The question here is at which thickness of a film with (11-20) faces the ionisation energy of Al2Ga2Sb3As (R3m) reaches 4.794 eV, within 0.010 eV. Calculations with PBE in the unnamed plane-wave code are used to answer it. Only the settings 4.3, 6.5, 8.7 and 10.8 Å were available for the runs.

A first run is made at 6.5 Å and gives 4.851 eV. Since the value is too high and one run alone cannot show the direction, a second run follows at 4.3 Å, giving 5.080 eV.

Going the other way, the next run is at 8.7 Å and gives 4.796 eV. With this value inside the tolerance, the search is complete after three runs.